Calculations with PBEsol in GPAW serve to find the strain along [001] under uniaxial stress at which the transverse strain of Ti4Si3Ge (P2/m) equals 0.60 % within 0.06 %. No settings other than -1.6, -0.8, +0.8 and +1.6 % were accessible to the calculations.

At +1.6 %, the first run yields -0.57 %. It is known that a crystal that is stretched in one direction usually shrinks across it. As the current value is too low, the next run uses -0.8 % and gives 0.30 %. Drawn through the last two runs, a straight line meets the target at about -1.63 %. The next run is at -1.6 %, the nearest setting, and gives 0.62 %. With this value inside the tolerance, no further runs are needed.